Finding a chosen longitudinal speed of sound among crystals that contain bismuth

Target: a longitudinal speed of sound of 2.45 km/s, within 0.10 km/s, for one of 11 crystals that contain bismuth. Calculations are done one at a time with MACE-MPA-0 in MACE. Listed below is the mean atomic mass of every candidate, known in advance.

| candidate | mean atomic mass (u) |
|---|---|
| LuAl2BiO6 (P4/mmm) | 53.39 |
| Gd4BiSbO4 (P4/mmm) | 102.37 |
| Zn2AgBiO4 (Pmc2_1) | 63.95 |
| Ga12BiSb4AsP6 (Cm) | 74.73 |
| GaAuBi2 (P4/mmm) | 171.16 |
| Ni2SnBi (P-3m1) | 111.27 |
| LuIn2BiO6 (P-3m1) | 70.96 |
| SnPbBiSbCl2O4 (Amm2) | 79.15 |
| AuPdSn6Bi2 (C2) | 143.36 |
| Li2VBiO6 (P4/m) | 36.98 |
| InFeBi2O6 (R3) | 68.46 |

Earlier results for crystals that contain bismuth show that those with a higher mean atomic mass mostly have a lower longitudinal speed of sound. This guides the choice. The first calculation, for InFeBi2O6, gives 4.23 km/s. Since the value is too high, a crystal with a higher mean atomic mass is chosen next. This is Ni2SnBi, with 111.27 u, and it gives 3.88 km/s. The result is above target. Next comes AuPdSn6Bi2, whose mean atomic mass is higher at 143.36 u, and it gives 2.61 km/s. To bring the value down, GaAuBi2 is chosen (mean atomic mass 171.16 u, higher). Result: 2.44 km/s. This crystal fits the target, and the search ends after four runs.